Which of 11 crystals that contain sodium has a band gap of 2.444 eV, within 0.100 eV? The band gap was calculated with r2SCAN in VASP 6.6.1, one candidate at a time. The crystal structures were relaxed beforehand with PBE, a different method from the one used for the values here.

We already know the mean atomic mass for all candidates, as shown below.

```
candidate           mean atomic mass (u)
NaBiSe2 (R-3m)                        97
NaNO2 (Imm2)                          17
Na3VH6O7 (R3)                         14
NaBiO2 (P6_3/mmc)                     66
Na2NbSbO6 (R3)                        36
K3NaLi4S4 (P-43m)                     25
Na2Hf2O5 (P4/mmm)                     54
Na2SO4 (Fddd)                         20
KNaNiF4 (I4mm)                        28
Na6BrClO2 (P4/mmm)                    29
NaBiS2 (Cmmm)                         74
```

Within crystals that contain sodium, the mean atomic mass and the band gap have mostly moved in opposite directions in earlier results: a higher mean atomic mass, a smaller band gap. That helps decide where to look.

The search begins with K3NaLi4S4, which gives 3.212 eV. Too high, so we looked for a higher mean atomic mass. The choice is Na6BrClO2, whose mean atomic mass is 29 u, and the result is 2.496 eV. So this is the crystal we were after, and no further candidates need checking.